Goal: among 11 crystals of space group C2/m, find one whose longitudinal speed of sound is 7.781 km/s, allowing 0.200 km/s either way. We run MACE-MPA-0 in MACE 0.3.16 for one candidate at a time. For each candidate the mean atomic mass is already available:

```
candidate,mean atomic mass (u)
Ta2V2CN3,64.7
InCu7O4,52.0
ZrTi2MoGe4,71.7
TiNbSi4,42.2
Mg4HfSnO8,37.3
HfPtSn2Se8,103.6
NiRuMo,85.2
YSc2Cu3O6,38.8
Sr2RuSnO6,49.1
Sc3Al2InN6,32.3
NbAlO4,30.6
```

In earlier results for crystals of space group C2/m, the crystals with a lower longitudinal speed of sound were mostly the ones with a higher mean atomic mass, so we use the mean atomic mass to guide the search.

The first candidate is Sc3Al2InN6, and its longitudinal speed of sound comes out as 8.712 km/s. To bring the value down, we choose a crystal with a higher mean atomic mass, namely TiNbSi4 (42.2 u). The result is 7.689 km/s. The result falls inside the tolerance, so this crystal is the one we were after.